## Finding the biaxial strain in the (100) plane at which Zr2N2O (I4/mmm) reaches a chosen band gap

This part asks at which biaxial strain in the (100) plane the band gap of Zr2N2O (I4/mmm) comes to 1.520 eV, with a tolerance of 0.010 eV. To answer this, calculations were run with PBEsol in SIESTA 5.4.2. It should be kept in mind that runs are possible only at 0, +1, +2 and +3 %.

The search starts at +3 %, where the result is 1.752 eV. Since the first result was too high and it came from the setting at the very end of the range, the search had to move in the only direction left. This led to +2 %, which gave 1.649 eV. A linear estimate from the last two runs gives about +0.7 %. The next run is therefore made at +1 %, the nearest available setting, and gives 1.559 eV. Since the last step was in the right direction but too small, the next run is made at 0 %. The value there is 1.494 eV. The target of 1.520 eV lies between the results for 0 % and +1 %, which are neighbouring settings, but neither result is within the tolerance. The closest is 0 %, with 1.494 eV. A straight line between the two results reaches the target at about +0.4 %.